Among 9 point defects in crystals that contain boron, the one with a change in volume per atom of 3.4 %, within 0.2 %, was sought by calculating one candidate after another with r2SCAN+SOC in the unnamed plane-wave code. Known from earlier work, the distance to the site's neighbours of each candidate appears in the table below.

```
candidate,crystal structure,defect,mean distance to neighbours (Å)
Ta5B6,Cmmm,16.7% N,2.1444
BN,wurtzite,"As-doped, cell of 72 atoms",1.9096
ZrB2,P6/mmm,"Nb-doped, cell of 24 atoms",2.5177
ReB2,P6_3/mmc,"W-doped, cell of 24 atoms",2.2638
VMoB4,Pmmm,"Ti-doped, cell of 24 atoms",2.3512
HfB2,P6/mmm,"Ti-doped, cell of 24 atoms",2.4730
W2B,I4/mcm,"Bi-doped, cell of 24 atoms",2.8586
VB2,P6/mmm,"Ta-doped, cell of 24 atoms",2.3424
NbB2,P6/mmm,"V-doped, cell of 54 atoms",2.4052
```

The choice of candidates was guided by a trend seen earlier for point defects in crystals that contain boron: where the distance to the site's neighbours is larger, the change in volume per atom is mostly smaller.

The first candidate is Ti-doped VMoB4, whose change in volume per atom comes out as 0.9 %. The value is too low, which points to a crystal with a smaller distance to the site's neighbours, and Ta5B6 with 16.7% N, whose distance to the site's neighbours is 2.1444 Å, yields 3.3 %. The value is close enough to 3.4 % to identify this crystal as the one sought, after two runs.